Sought: the strain along [1-100] under uniaxial stress that gives Al3Ga5N8 (P3m1) a uniaxial stress of 2.9 GPa ± 0.3 GPa. Method: PBEsol. Program: VASP 6.6.1. Calculations are available only at -1, -0.5, +0.5 and +1 %.

Run 1: -1 %, result -3.0 GPa. The result is too low. The next setting, -0.5 %, was taken on the side indicated by the fact that more stretching needs more tensile stress. It gave -1.5 GPa. A straight line through the last two runs reaches the target at about +0.97 %. The nearest available setting is +1 %, which gives 3.0 GPa. The deviation from the target 2.9 GPa is within the tolerance, so the search stops here.